Searching crystals that contain aluminium for a wanted minimum direct gap

Which of 14 crystals that contain aluminium has a minimum direct gap of 2.43 eV, within 0.10 eV? We calculate the minimum direct gap for one candidate at a time. Each run uses mBJ in VASP 6.6.1. The crystal structures were relaxed beforehand with PBE. We already have the mean atomic mass of each candidate. The table shows these values.

| candidate | mean atomic mass (u) |
|---|---|
| ScAlN2 (R-3m) | 25.0 |
| AlGa2InSb4 (Pm) | 96.0 |
| MgAl4SnO8 (F-43m) | 27.1 |
| Al5As2P3 (I-4m2) | 37.8 |
| InAlSb2 (P-4m2) | 96.3 |
| YAl4GaN6 (Cm) | 29.2 |
| AlAs (wurtzite) | 51.0 |
| AlGaInN3 (Cm) | 42.3 |
| CsHf2AlS5O (Amm2) | 69.3 |
| Al2GaIn2P5 (Cm) | 50.8 |
| AlGa2As3 (P3m1) | 65.2 |
| AlGaN2O8 (C2) | 21.1 |
| Al5GaN6 (P3m1) | 24.1 |
| LaMgAlO4 (I4mm) | 36.3 |

Earlier data on crystals that contain aluminium help here. In these, the minimum direct gap is mostly smaller where the mean atomic mass is higher. This tells us which candidate to try.

The first calculation is for CsHf2AlS5O. It gives 2.03 eV.

The result is below the target. The next candidate should have a lower mean atomic mass. We take AlAs, whose mean atomic mass is 51.0 u. It gives 2.37 eV.

This crystal meets the tolerance. The search ends after two runs.